Screening crystals of two elements by volume per atom

Which of the 9 crystals of two elements reaches a volume per atom of 10.736 Å³, within 0.800 Å³, follows from calculations with LDA in CP2K 2026.2, run for one candidate at a time.

For every candidate, the mean atomic mass is already known and appears in the table.

\begin{tabular}{lr}
\hline
candidate & mean atomic mass (u) \\
\hline
K2Te (P6\_3/mmc) & 68.6 \\
Ni3O2 (R-3m) & 41.6 \\
Ge5Sn3 (P-43m) & 89.9 \\
Si5Sn (Imm2) & 43.2 \\
ZnSn (Pbca) & 92.0 \\
NiCu2 (I4/mmm) & 61.9 \\
InSb (P4/nmm) & 118.3 \\
ZrCu (P4/nmm) & 77.4 \\
GeSn3 (P2/m) & 107.2 \\
\hline
\end{tabular}

The search relies on a trend from earlier results for crystals of two elements: where the mean atomic mass is higher, the volume per atom is mostly larger as well.

The first candidate is Si5Sn. Its volume per atom is 21.438 Å³.

The result exceeds the target. The search moves to a lower mean atomic mass and takes Ni3O2 (41.6 u), which gives 10.287 Å³.

This matches the target of 10.736 Å³, and the search ends after two runs.